To find the pressure that brings the volume per atom of Ba2TiNbO6 (P4/mmm) to 12.616 Å³ (tolerance 0.030 Å³), we ran a series of PBEsol calculations in Quantum ESPRESSO 7.5. Within this study, runs can be made at 0, 2.5, 5, 7.5 and 10 GPa and at no other setting.

A first calculation at 0 GPa results in 13.110 Å³. At this stage the result was too high. It is known that pressure lowers the volume per atom, so 2.5 GPa was chosen next, giving 12.936 Å³.

The linear estimate from the last two runs is about 7.1 GPa. Choosing the nearest setting, 7.5 GPa, gives 12.622 Å³. This lies within the tolerance, and the search for 12.616 Å³ ended after three runs.

A full record of the runs, kept in the order of execution, is given in the table below.

| pressure (GPa) | volume per atom (Å³) |
|---|---|
| 0 | 13.110 |
| 2.5 | 12.936 |
| 7.5 | 12.622 |